The question addressed here is at which biaxial strain in the (0001) plane the density of ZrHf4Se10 (P-3m1) comes to 7.35 g/cm³, allowing a deviation of 0.01 g/cm³. Calculations with SevenNet-l3i5+D3(BJ), run in SevenNet 0.13.0, are used to answer it. Calculations in this data set can be run only at -2.4, -1.6, -0.8 and 0 %, and no intermediate settings are available.

The first run, at 0 %, gives 7.20 g/cm³.

The value so far was too low, and since stretching a crystal usually lowers its density, the search moved to -0.8 %, which gave 7.27 g/cm³.

According to a linear estimate based on the last two runs, the target is reached at about -1.71 %. The nearest available setting is -1.6 %, where the result is 7.35 g/cm³.

This meets the target of 7.35 g/cm³ within the tolerance, and the search stopped after three runs in total.